Calculations with vdW-DF-C09, run in SIESTA 5.4.2, are used here to find the biaxial strain in the (001) plane that brings the maximum atomic spin moment of Fe7Ni (Cmmm) to 2.45 μB within 0.01 μB. Structural relaxation was done beforehand, with PBEsol. The search is confined to 0, +1.2, +2.4 and +3.6 %, as these are the only settings at which runs can be made.

Starting at 0 %, the calculation gives 2.33 μB. With the first run at a limit of the range and its value too low, the remaining candidates all lie on one side. Trying +1.2 % next gives 2.38 μB.

A straight line through the last two runs reaches the target at about +2.9 %. The nearest available setting is +2.4 %, which gives 2.42 μB. Going by a straight line through the last two runs, the target should be near +3.3 %. The nearest setting, +3.6 %, produces 2.46 μB. With that, the target of 2.45 μB is met within the tolerance after four runs.